## Finding the pressure that gives SiGe (P1) the wanted lattice parameter c

To find the pressure that brings the lattice parameter c of SiGe (P1) to 5.829 Å, within a tolerance of 0.010 Å, a sequence of PBE calculations was run with GPAW. Calculations are available only at 0, 2.5, 5 and 10 GPa, so the answer has to be drawn from these settings.

A calculation at 0 GPa provides the starting value of 5.944 Å. The result so far was too high, and since pressure usually shortens the lattice parameters, the next run used 2.5 GPa, which gave 5.881 Å. A linear estimate based on the two latest runs gives roughly 4.6 GPa, and the calculation at the closest available setting, 5 GPa, returns 5.827 Å. The result is therefore close enough to the target, and the search concluded after three runs.